**A crystal with a set transverse speed of sound among crystals that contain tin**

8 crystals that contain tin are candidates. Target transverse speed of sound: 2.53 km/s, within 0.08 km/s. Each is calculated in turn with PET-OMAD-S in UPET. Volume per atom for each candidate, from earlier calculations:

```
candidate	volume per atom (Å³)
InCuAu2Sn (P3m1)	19.4
Si5Ge4Sn3C4 (P3m1)	17.4
CuAu3Sn2Sb2 (P2)	21.8
PtSn2 (fluorite)	22.4
LiMgPtSn (F-43m)	16.5
Ge3Sn2Te4Se (Cm)	27.5
Na2HgSnSe3S (Cm)	26.7
Si2SnPbO8 (Cmmm)	10.4
```

The choice is guided by earlier results for crystals that contain tin: where the volume per atom is larger, the transverse speed of sound is mostly lower.

InCuAu2Sn first: 1.09 km/s. That is too low, so the next candidate has a smaller volume per atom: Si2SnPbO8, with 10.4 Å³. It gives 3.93 km/s. By a straight line through the last two points, the target lies near 14.8 Å³ in volume per atom. LiMgPtSn (16.5 Å³) is nearest and gives 2.12 km/s. For the wanted crystal, the search rule and the results so far give a volume per atom between 10.4 Å³ and 16.5 Å³. All untried candidates lie outside this range, so the search ends without a match. LiMgPtSn came closest, at 2.12 km/s.